We look for the number of layers at which MoTe2 (P6_3/mmc) has a minimum direct gap of 1.57 eV, within 0.01 eV, and run HSE06@PBE calculations in GPAW to find it. The crystal structures used here are relaxed beforehand with rev-vdW-DF2. We can run the calculations only at 1, 2, 3 and 4 layers.

The first run, at 2 layers, gives 1.60 eV. The value is too high. With only one run we cannot tell the direction, so a second run at 4 layers follows and gives 1.55 eV. We take 3 layers next, as the target lies between the values at 2 layers and 4 layers. This run gives 1.57 eV. This meets the target of 1.57 eV within the tolerance, which ends the search after three runs.

The table gives the full list of runs in the order in which they were made.

| layers | minimum direct gap (eV) |
|---|---|
| 2 | 1.60 |
| 4 | 1.55 |
| 3 | 1.57 |